# Search among crystals of three elements for a chosen band gap

Question: which of 11 crystals of three elements has a band gap of 5.420 eV, within 0.100 eV? Method: PBE0@PBE in GPAW, one candidate per run. The crystal structures had been relaxed with r2SCAN before these calculations.

Each candidate is listed below with its mean atomic mass, which is already known.

| candidate | structure | mean atomic mass (u) |
|---|---|---|
| CsK2Bi | Heusler | 105.02 |
| AlGa3S6 | R3 | 42.85 |
| NaSbF6 | R-3 | 32.34 |
| NbO2F | P4/mmm | 35.98 |
| AlB3N4 | P-4m2 | 14.43 |
| Ag2HgI4 | I-4 | 131.99 |
| Hf3SiO8 | Immm | 57.63 |
| CdSnO3 | R-3 | 55.82 |
| K2SnCl6 | Fm-3m | 45.51 |
| CdSnO3 | Pnma | 55.82 |
| MgZnSe2 | P3m1 | 61.91 |

Earlier results for crystals of three elements show that a higher mean atomic mass mostly goes with a smaller band gap. This guides the choice of candidates. The search starts with Ag2HgI4. The result is 2.918 eV. This is too low. A crystal with a lower mean atomic mass is next: CsK2Bi, with 105.02 u. It gives 1.496 eV. The result for CsK2Bi moved away from the target, against the rule of thumb. The mean atomic mass is not all that counts. Since the value lies below the target, we choose a lower mean atomic mass and calculate NbO2F (35.98 u), which gives 3.663 eV. The value falls short. Moving to a lower mean atomic mass, the next candidate is AlB3N4 (14.43 u). It gives 5.361 eV. The search ends with this crystal, after four runs. Its result is within the tolerance.